**The mean nearest-neighbour distance of CoPd3Pt4Si8 (Pm) as a function of the strain along [100] under uniaxial stress**

To determine the strain along [100] under uniaxial stress at which CoPd3Pt4Si8 (Pm) attains a mean nearest-neighbour distance of 2.3808 Å, within 0.0006 Å, a series of PBEsol calculations was carried out in VASP 6.6.1. Only the settings 0, +1.2, +2.4 and +3.6 % can be examined, as the runs are restricted to these values.

The search begins at +3.6 %, where the value is 2.3917 Å. Because stretching a crystal usually moves its atoms apart, a result that is too high points to the side of the range where +2.4 % lies, and the run at that setting gave 2.3879 Å. A straight line through the last two results reaches the target at about +0.2 %. The nearest available setting is 0 %, which gives 2.3806 Å. This lies within the tolerance, and the search ended there.

The runs described above are listed in the following table in the order in which they were carried out.

```
strain (%)  mean nearest-neighbour distance (Å)
3.6                                      2.3917
2.4                                      2.3879
0                                        2.3806
```